To settle which pressure yields a lattice parameter c of 3.89 Å for WMoO6 (P4mm), within 0.01 Å, a series of PBEsol calculations was run in VASP. Because runs can only be performed at 0, 3, 6 and 9 GPa, the question comes down to choosing among these settings.

A first calculation at 0 GPa yields 3.96 Å. It is known that pressure usually shortens the lattice parameters. Since the value found so far is too high, the search shifts accordingly to 6 GPa, where the result is 3.89 Å. That falls inside the tolerance, which brings the search to a close.